Which biaxial strain in the (0001) plane gives Pt6Si2Ge (P31m) a mean nearest-neighbour distance of 2.434 Å? We accept any result within 0.001 Å. To find out, we run r2SCAN+rVV10 calculations in VASP. Only the following settings can be chosen for a run: 0, +0.75, +1.5 and +2.25 %.

At 0 %, the first calculation yields 2.426 Å. The current value is too low. Here the physics helps, since stretching a crystal usually moves its atoms apart. The next setting is therefore +1.5 %. It gives 2.434 Å. This value lies within the tolerance. The search ends after two runs.